My goal was a band gap of 5.889 eV for ZrO2 (I4_1/amd), within 0.005 eV, by adjusting the strain along [001] under uniaxial stress. I did the calculations in GPAW at the HSE06@PBE level. The atomic positions and cells were taken from a prior PBEsol relaxation. Runs are possible only at -1, -0.5, 0, +0.5 and +1 %.

At +1 %, the first result was 5.942 eV. The value from my first run was too high, and that run had used the last setting available in that direction. That left one side only, so I tried +0.5 % and got 5.915 eV. From a linear estimate based on the last two results, the target should lie near +0.02 %. I ran the closest available setting, 0 %, and got 5.889 eV. Close enough to the target, so I stopped here.